In this example we had 11 crystals of space group Pmm2 and wanted to find one with a formation energy of −2.2320 eV/atom, within 0.1000 eV/atom. We calculated the formation energy with PBE in CP2K, one candidate at a time. The mean nearest-neighbour distance of each candidate was already known from earlier calculations. We listed these values in the table below.

| candidate | mean nearest-neighbour distance (Å) |
|---|---|
| SiSnPbC | 2.2205 |
| InBSbAs | 2.3161 |
| La2Pt2SiGe | 2.7229 |
| ZrW3Si4 | 2.5468 |
| NbWC2 | 2.2117 |
| Al2In2As3P | 2.5009 |
| ZrRuPb2O6 | 2.1147 |
| Au5PdSn2 | 2.9300 |
| MgCd2SnS4 | 2.5592 |
| Ca2ScNbO6 | 2.0247 |
| Ta3Nb3Al2 | 2.6394 |

From earlier results we knew that, for crystals of space group Pmm2, the formation energy mostly rose with the mean nearest-neighbour distance. So when we needed a higher formation energy, we looked at candidates with a larger mean nearest-neighbour distance. As the first candidate we took SiSnPbC. The result was 0.4013 eV/atom. Too high. We moved to a crystal with a smaller mean nearest-neighbour distance and chose Ca2ScNbO6, at 2.0247 Å. Its result was −3.0148 eV/atom. From a linear estimate through the last two points, the target lay near a mean nearest-neighbour distance of 2.0696 Å. The nearest candidate left was ZrRuPb2O6, with 2.1147 Å. Its result was −1.6396 eV/atom. At this point the search stopped without a match. Based on the results so far and the rule that guided the search, the crystal we wanted should have had a mean nearest-neighbour distance between 2.0247 Å and 2.1147 Å, but none of the untried candidates fell in that range. The closest result came from ZrRuPb2O6, with −1.6396 eV/atom.